### Solution: choosing the biaxial strain in the (001) plane that gives Fe5Ni3Pt2 (P4/mmm) its wanted maximum atomic spin moment

Using PBEsol in SIESTA, runs at several settings of biaxial strain in the (001) plane are made until the maximum atomic spin moment of Fe5Ni3Pt2 (P4/mmm) lies within 0.004 μB of 2.783 μB. The setting must be one of -1, -0.5, 0, +0.5 and +1 %, as no other runs are possible.

At 0 %, the first run gives 2.763 μB. That is too low, and one run alone does not show which way to go, so a second run is made at -0.5 %. It gives 2.740 μB. Drawing a straight line through the last two results puts the target at about +0.43 %, so +0.5 % is run next and gives 2.785 μB. Since this lies within the tolerance of the target value, no further runs are needed.

For reference, here are all the runs in the sequence in which they were made.

<table>
<tr><th>strain (%)</th><th>max. spin moment of an atom (μB)</th></tr>
<tr><td>0</td><td>2.763</td></tr>
<tr><td>-0.5</td><td>2.740</td></tr>
<tr><td>0.5</td><td>2.785</td></tr>
</table>